The estimated Vickers hardness of crystals of space group P31m and a search for a chosen value

The question here was which of the 9 crystals of space group P31m reaches an estimated Vickers hardness of 4.92 GPa to within 0.09 GPa. I used SevenNet-0 in SevenNet and calculated the candidates one after the other. For each candidate, the formation energy is known from earlier calculations, as shown in the following table.

| candidate | formation energy (eV/atom) |
|---|---|
| Al3GaIn2P5N | -0.4127 |
| In6SbAs2P3 | -0.1840 |
| Al3GaIn2P6 | -0.4574 |
| Al3In3SbAs3P2 | -0.3230 |
| GaIn5As2N4 | 0.1225 |
| Al3In3Sb2As3P | -0.2827 |
| In6Sb2AsP3 | -0.1512 |
| Al5GaAs2N4 | -0.6181 |
| Al5GaAs3P3 | -0.5354 |

My choice was guided by a trend in earlier results for crystals of space group P31m: those with a higher formation energy mostly have a lower estimated Vickers hardness.

1. The first candidate I calculated was Al3GaIn2P5N, and its estimated Vickers hardness came out as 4.58 GPa.
2. This was too low, so I chose a crystal with a lower formation energy next: Al3GaIn2P6, whose formation energy is -0.4574 eV/atom. It gave 4.86 GPa.

I took this crystal as the answer, having made two runs.